**Search among crystals that contain lead for a wanted Debye temperature**

This search went through 12 crystals that contain lead to find one with a Debye temperature of 246 K, within 10 K, with the Debye temperature obtained for each candidate in turn from PBEsol calculations in the unnamed code. The following table lists the mean atomic mass, already known for each candidate.

```
candidate  structure  mean atomic mass (u)
CaPbH4        Pmn2_1                  41.9
SnPb4Se5      I4/mmm                 134.2
BaGe2PbO6     P4/mmm                  58.6
Cd5PbS6         C2/m                  80.1
OsPb           P2_13                 198.7
SnPbTe2         Pmm2                 145.3
Ba2TiPbO6      Fm-3m                  62.6
La2ZrPbO6        R-3                  67.2
PbSnS2        P4/mmm                  97.5
AuPb       NiAs type                 202.1
La2HfPbO6        R-3                  76.0
Si5Sn2Pb        Cmm2                  73.1
```

We used a trend seen in earlier results for crystals that contain lead: a higher mean atomic mass mostly went with a lower Debye temperature.

1. The first candidate was AuPb, whose Debye temperature came out at 131 K.
2. Because the last result was too low, SnPbTe2, with a lower mean atomic mass of 145.3 u, was calculated next and gave 200 K.
3. Drawing a straight line through the last two results gave a mean atomic mass of about 107.4 u for the target. We chose PbSnS2, whose mean atomic mass of 97.5 u was nearest among those left, and obtained 252 K.

PbSnS2 met the target of 246 K with 252 K, after three runs.